We seek the pressure at which NbSnPbC (P3m1) has a mean nearest-neighbour distance of 2.317 Å. A deviation of 0.001 Å is accepted. The mean nearest-neighbour distance is calculated with PBE, using VASP 6.6.1. Calculations are available only at the following settings: 0, 1, 2 and 3 GPa.

We begin at 0 GPa. The result is 2.329 Å. So far the result is too high. It is known that pressure usually brings the atoms closer together. The search therefore moves to 1 GPa. The value there is 2.324 Å. A linear estimate from the last two results points to about 2.4 GPa. We take the closest setting, 2 GPa, and obtain 2.317 Å. That value falls within the tolerance, and the search stops here.